**Pressure required for a target lattice parameter c in H8C14N (C2/c)**

Target: a lattice parameter c of 6.47 Å for H8C14N (C2/c), within 0.02 Å. Variable: pressure. Method: rVV10 in VASP. Runs are available only at 1.5, 3, 4.5 and 6 GPa.

First run, at 4.5 GPa: 6.57 Å. The last result was too high. Given that pressure usually shortens the lattice parameters, 6 GPa is chosen next. It yields 6.47 Å. The target was 6.47 Å. This result is within tolerance, and the search stops here.